Target: a change in volume per atom of -7.92 % for Ba2ZrTiO6 (Fm-3m), within 0.30 %. Calculations with PBE in VASP search over pressure. Available settings for runs: 5, 10, 15 and 20 GPa, and none in between.

Starting at 5 GPa gives -2.96 %.

The first run used the extreme setting and gave a value that is too high, so only settings on one side remain. The next is 10 GPa, which gives -5.50 %.

A straight line through the last two runs reaches the target at about 14.8 GPa. The nearest available setting, 15 GPa, gives -7.73 %.

The result lies within tolerance, and the search is complete after three runs.